## Searching crystals of three elements for a given longitudinal speed of sound

The task is to find, among 9 crystals of three elements, a crystal whose longitudinal speed of sound is 4.420 km/s within 0.200 km/s. I run MACE-MPA-0 in MACE for one candidate after another.

For each candidate, the mean nearest-neighbour distance is known from earlier work, and I collect the values in the following table.

| candidate | structure | mean nearest-neighbour distance (Å) |
|---|---|---|
| ZrTaN2 | P-6m2 | 2.2321 |
| Ca2MgSe3 | Cc | 2.6905 |
| ZrTi2N3 | C2/m | 2.1083 |
| Zn5CuO6 | Cm | 1.9922 |
| SiGe5N8 | R-3m | 1.9213 |
| La2MgPb | P6_3/mmc | 3.0406 |
| NiAg2Ru | R3m | 2.6341 |
| IrWO5 | Amm2 | 1.9170 |
| TaAlIr2 | P4/mmm | 2.6557 |

I choose the candidates using a trend from earlier results: among crystals of three elements, the longitudinal speed of sound is mostly lower where the mean nearest-neighbour distance is larger.

I begin the search with ZrTi2N3 and obtain 8.199 km/s. Too high. The next candidate should have a larger mean nearest-neighbour distance, so I pick La2MgPb (3.0406 Å), which gives 2.846 km/s. I draw a straight line through the last two points and read off a mean nearest-neighbour distance of about 2.7665 Å. Among those left, Ca2MgSe3 (2.6905 Å) is nearest, and I get 3.892 km/s. By a straight line through the two latest results, the target should lie at a mean nearest-neighbour distance near 2.5138 Å. The remaining crystal closest to this is NiAg2Ru (2.6341 Å). Its result is 4.357 km/s. This is the crystal I was looking for, so the search ends after four runs.